**Determination of the biaxial strain in the (001) plane at which SiGeS4 (I-4) attains a target band gap**

For SiGeS4 (I-4), the biaxial strain in the (001) plane giving a band gap of 3.364 eV, with a tolerance of 0.006 eV, was searched for. The calculations were carried out at the HSE06@PBE level using GPAW 26.7.0. All structures had been relaxed previously, using PBEsol. Runs are available at -1, 0, +1 and +2 % only.

The search was started at 0 %. The result was 3.416 eV. With the value above the target and only one run available, a second point was required. At +2 %, 3.485 eV was obtained.

Drawing a straight line through the last two points yields about -1.5 % for the target. The next run was therefore performed at -1 %, giving 3.365 eV. The target of 3.364 eV is thus met within the tolerance, and the search is ended after three runs.